## Matching a required work function within films with (010) faces that contain carbon

To find a work function of 4.1 eV within 0.1 eV among 16 films with (010) faces that contain carbon, the candidates are calculated one by one with PBE in VASP 6.6.1. The following table reports the mean nearest-neighbour distance of each candidate from earlier calculations.

| candidate | crystal structure | film | mean nearest-neighbour distance (Å) |
|---|---|---|---|
| Hf2CN(010) | Pmmn | 4.6 Å | 2.204 |
| Ti5C2N3(010) | Immm | 8.5 Å | 2.062 |
| ZrTiC2(010) | Pmmn | 6.8 Å | 2.199 |
| Mo2C(010) | Pbcn | 6.1 Å | 2.075 |
| TaW2CN2(010) | Amm2 | 8.8 Å | 2.136 |
| Si5SnC2(010) | Cm | 8.9 Å | 2.024 |
| ZrTa4C5(010) | Immm | 9.0 Å | 2.166 |
| Hf4CN(010) | Cmmm | 7.6 Å | 2.230 |
| Hf3CN2(010) | Immm | 9.1 Å | 2.190 |
| Hf4CN3(010) | C2/m | 8.1 Å | 2.181 |
| Ta3CN2(010) | Ama2 | 13.6 Å | 2.065 |
| TaNbVC3(010) | Imm2 | 4.4 Å | 2.101 |
| Ta2VCN2(010) | Amm2 | 18.1 Å | 1.994 |
| HfNbC2(010) | Pmmn | 9.1 Å | 2.197 |
| Hf5NbC6(010) | C2/m | 9.8 Å | 2.187 |
| KCO2(010) | Pbam | 5.5 Å | 1.614 |

For films with (010) faces that contain carbon, earlier results indicate that the mean nearest-neighbour distance and the work function mostly move in opposite directions: a larger mean nearest-neighbour distance tends to accompany a smaller value of work function. The choice of candidates follows this. The calculation for Hf4CN(010), taken first, yields 3.4 eV. Too low a value calls for a smaller mean nearest-neighbour distance, so Mo2C(010) (2.075 Å) follows. It gives 4.2 eV. With this result the search for a crystal matching 4.1 eV is complete.